## Choosing the pressure that gives GaIn6SbAs6 (R3m) a target lattice parameter a

The aim is to find the pressure at which the lattice parameter a of GaIn6SbAs6 (R3m) reaches 4.361 Å within 0.003 Å. Each run uses MACE-MPA-0 in MACE. Only the settings 0, 0.5, 1 and 1.5 GPa are available for calculation.

Starting at 1 GPa, the result is 4.353 Å. The last result was too low. The relevant physical fact is that pressure usually shortens the lattice parameters. Accordingly, 0 GPa was chosen next. This run gave 4.381 Å. Drawing a straight line through the last two runs gives about 0.71 GPa. At 0.5 GPa, the nearest available setting, the result is 4.367 Å. No available setting meets the target of 4.361 Å within the tolerance. The target falls between the results for 0.5 GPa and 1 GPa, which are adjacent settings. Of these two, 0.5 GPa comes closest, with 4.367 Å. Linear interpolation places the target at about 0.71 GPa.